Screening crystals that contain aluminium by mean nearest-neighbour distance

Among 15 crystals that contain aluminium, one with a mean nearest-neighbour distance of 2.65 Å is sought. The tolerance is 0.04 Å. Candidates are calculated one after the other with rev-vdW-DF2 in Quantum ESPRESSO 7.5. The table below gives the known mean atomic mass of each candidate.

| candidate | structure | mean atomic mass (u) |
|---|---|---|
| Al2Au | antifluorite | 83.64 |
| AlIn2B3N6 | P3m1 | 31.09 |
| AlB2P3 | Cmcm | 23.59 |
| Al2CuGeTe5 | P3m1 | 92.02 |
| AlPd3Pb2Cl2 | Imm2 | 103.94 |
| AlSiS | R-3m | 29.04 |
| ScAlSe3 | P3m1 | 61.77 |
| AlN | zinc blende | 20.49 |
| Al3B3Sb2N4 | P3m1 | 34.41 |
| Al4Se3S | P3m1 | 47.11 |
| Al2Ga2Se3S | P3m1 | 57.80 |
| AlBAsN | Amm2 | 31.68 |
| AlGe2SbS5 | P3m1 | 50.48 |
| AlB4N5 | Cm | 14.03 |
| AlSiTe | R-3m | 60.89 |

Earlier results for crystals that contain aluminium show a trend. Those with a higher mean atomic mass mostly have a larger mean nearest-neighbour distance. This guides the choice. The rule applies only to crystals that contain aluminium. The opening candidate is Al2CuGeTe5, with a result of 2.78 Å. That is too high. The next candidate has a lower mean atomic mass. It is ScAlSe3, with a mean atomic mass of 61.77 u. It gives 2.48 Å. Drawn straight through the last two results, the line meets the target near 78.91 u in mean atomic mass. Al2Au comes nearest of the rest, at 83.64 u. The value is 2.62 Å. This crystal is the one sought. The search ends.